A target minimum direct gap among crystals that contain silicon

We have 12 crystals that contain silicon and want the one whose minimum direct gap is 4.242 eV, within 0.200 eV. Each candidate gets its own PBE+D3 calculation in VASP, one after another. The geometries used here come from an earlier relaxation with PBEsol. For every candidate the mean atomic mass is already known, and here it is:

\begin{tabular}{lrr}
\hline
candidate & structure & mean atomic mass (u) \\
\hline
Li2CdSiO4 & C2/m & 27.30 \\
SiGe2Sn & I-42d & 73.01 \\
MgSiN2 & R3m & 20.10 \\
SiC & P6\_3mc & 20.05 \\
Si3N4 & I-43d & 20.04 \\
SrSiGePbO6 & Pmmm & 49.15 \\
Ge2SiN4 & P2\_1/m & 32.77 \\
Si2GeO6 & C2 & 24.98 \\
SiGe7 & C2/m & 67.06 \\
Na3AlSiSe & Ima2 & 33.83 \\
Si2CN4 & Aea2 & 17.74 \\
SiC & wurtzite & 20.05 \\
\hline
\end{tabular}

So, going by earlier results for crystals that contain silicon, a higher mean atomic mass mostly means a smaller minimum direct gap, and that is how the candidate is chosen.

First up is SrSiGePbO6, which gives 1.107 eV. Since that is too low, Si2CN4, with a lower mean atomic mass of 17.74 u, is next. Result: 4.406 eV. That settles it: this crystal is the one we were looking for.